This report covers a search for the share of Ge replaced by Sn that gives SiGe3 (P-4m2) a lattice parameter a of 4.2627 Å within 0.0200 Å, based on PET-OMat-S calculations in UPET. The available settings are limited to 0, 33.3, 50, 83.3 and 100 %, and no runs are possible in between.

The first run, at 33.3 %, gives 4.1856 Å. The value falls short of the target. To establish which way to go, a run at 0 % follows. It gives 4.0172 Å. A straight line through the two latest points meets the target near 49 %, so 50 % is chosen. Result: 4.2670 Å. That meets the target of 4.2627 Å within the set tolerance, so no further runs are needed.